Among 8 crystals of three elements, we look for one with an elastic constant C33 of 172.15 GPa, within 8.00 GPa. We calculate candidates one by one with PBE in VASP. Earlier calculations give the mean nearest-neighbour distance of each candidate:

```
candidate	structure	mean nearest-neighbour distance (Å)
Li7Au2N3	R-3m	2.0483
Al4AsP3	R3m	2.3934
GaBAs2	P-4m2	2.2358
CdPbSe2	R-3m	2.9436
TaNbN	P4/nmm	2.2351
Hf3PtS8	R-3m	2.4874
KYS2	R-3m	2.8801
Mg2TeS	R3m	2.5566
```

Earlier results for crystals of three elements show that those with a larger mean nearest-neighbour distance mostly have a lower elastic constant C33. We use this to guide the choice.

1. For KYS2, our first candidate, the elastic constant C33 is 72.51 GPa.
2. Too low. A smaller mean nearest-neighbour distance should help, so we try Mg2TeS (2.5566 Å) and get 75.23 GPa.
3. The value is too low. Next comes GaBAs2, whose mean nearest-neighbour distance of 2.2358 Å is smaller, and it gives 168.31 GPa.

So this is the crystal we want. The search takes three runs in total.